# Finding the biaxial strain in the (11-20) plane that gives ZnTe (wurtzite) a target volume per atom

The task is to find the biaxial strain in the (11-20) plane at which ZnTe (wurtzite) has a volume per atom of 29.816 Å³, to within 0.060 Å³. The volume per atom is calculated with HSE06 in the unnamed code. We are restricted to runs at 0, +1, +2 and +3 %.

Starting at +3 %, we obtain 30.223 Å³. It is known that stretching a crystal usually gives it more volume. Since the value so far is too high, this points the search toward +1 %, and that setting gives 29.409 Å³. A straight line through the last two runs reaches the target at about +2.0 %. The nearest available setting is +2 %, which gives 29.807 Å³. No more runs are needed, since this result is within the tolerance of the target.